We seek the pressure at which H2C3S2 (P2_1/c) has a minimum direct gap of 1.24 eV (tolerance 0.03 eV). The minimum direct gap is calculated with r2SCAN+D3(BJ)-ATM, using the unnamed plane-wave code. Restrict the search to 0, 1.5, 3, 4.5 and 6 GPa, since these are the only settings at which runs can be carried out.

The first run, at 0 GPa, gives 1.43 eV. The first run, at the outermost setting, gave a value that is too high. With that, the search can only move in one direction. Next comes 1.5 GPa, with a result of 1.24 eV. This falls within the tolerance, which ends the search.